### Finding the biaxial strain in the (100) plane that gives HfPtS4 (P2/m) a chosen in-plane stress

We want to find the biaxial strain in the (100) plane at which HfPtS4 (P2/m) has an in-plane stress of 2.357 GPa, with a tolerance of 0.300 GPa. To do this, we run rev-vdW-DF2 calculations in Quantum ESPRESSO at several settings. The calculations can only be run at the following settings: -2.4, -1.2, +1.2 and +2.4 %.

A first run at +2.4 % returns 3.249 GPa. The result so far is too high. Since more stretching needs more tensile stress, the next setting should lie on the side that corrects this, so we ran -1.2 %, which gave -1.790 GPa. A linear estimate from the last two runs puts the target at roughly +1.8 %. The nearest setting available is +1.2 %, and the run there yields 1.669 GPa. Here the search stops without success. Settings +1.2 % and +2.4 % sit next to each other, and their results fall on either side of 2.357 GPa, but neither is close enough. The nearer one is +1.2 %, which gave 1.669 GPa. Drawing a straight line between the two results puts the target at roughly +1.7 %.

To see the runs side by side, the table below gives each of them in the order it was carried out.

```
strain (%),in-plane stress (GPa)
2.4,3.249
-1.2,-1.790
1.2,1.669
```